The density of crystals of space group P3m1 and the search for a target value

The task was to find which of 12 crystals of space group P3m1 had a density of 5.0 g/cm³, within 0.1 g/cm³. The density was calculated with PBEsol in Quantum ESPRESSO 7.5 for one candidate at a time.

The table below gives the mean atomic mass of every candidate, which was known before the search.

| candidate | mean atomic mass (u) |
|---|---|
| Si5Ge11 | 58.7 |
| In2AsN | 79.6 |
| Mg3ZnSe4 | 56.8 |
| Si3SnC4 | 31.4 |
| Zr4Ge3Sn | 87.7 |
| In2PN | 68.7 |
| TiTaNbC3 | 59.6 |
| ScCuS2 | 43.2 |
| InBN2 | 38.4 |
| RbNaCO3 | 28.1 |
| InAlSb2 | 96.3 |
| Mg3Zn3Te5S | 78.3 |

For crystals of space group P3m1, earlier results had shown that a higher mean atomic mass mostly went with a higher density. The next candidate was chosen with this in mind.

The search began with Mg3ZnSe4. Its density came out as 3.8 g/cm³.

Because the result was too low, the search turned to a higher mean atomic mass. Mg3Zn3Te5S, with a mean atomic mass of 78.3 u, gave 4.5 g/cm³.

From a straight line through the last two results, the target corresponded to a mean atomic mass of about 93.7 u. Among the candidates left, InAlSb2 was nearest at 96.3 u. Its result was 5.0 g/cm³.

The result was within the tolerance, so this crystal was the one looked for.